We have 12 crystals that contain gallium. We want one with a formation energy of -0.343 eV/atom, give or take 0.070 eV/atom. Each candidate is calculated separately with WC in SIESTA.

We already know the volume per atom for every candidate from earlier calculations. Here they are.

```
candidate     structure  volume per atom (Å³)
ScGaIn2O6            R3                11.851
AlGa7Au4           Amm2                19.044
Al2Ga3InAs5N         Cm                21.699
AlGa2N3          Cmc2_1                11.193
KNaGa2O4            P-1                11.485
GaCu6Sn           P-3m1                13.017
GaIn3Te3Se         Immm                27.555
GaCuO2             R-3m                10.992
Ga2InSbAs2         P3m1                27.106
AlGa3In2N6         P31m                12.662
AlGaAu2S4           I-4                21.031
Al2GaAsP2          P3m1                21.510
```

We can use earlier results for crystals that contain gallium. In these, a larger volume per atom usually comes with a higher formation energy. So the volume per atom helps us choose.

1. The search starts at Al2GaAsP2. There the formation energy is -0.484 eV/atom.
2. This falls short of the target. Next we look for a larger volume per atom. We take Ga2InSbAs2, whose volume per atom is 27.106 Å³. It yields -0.151 eV/atom.
3. The target is lower than this. We move to a crystal with a smaller volume per atom. That is Al2Ga3InAs5N, at 21.699 Å³. The result is -0.283 eV/atom.

This is the crystal we were looking for. The search stops here.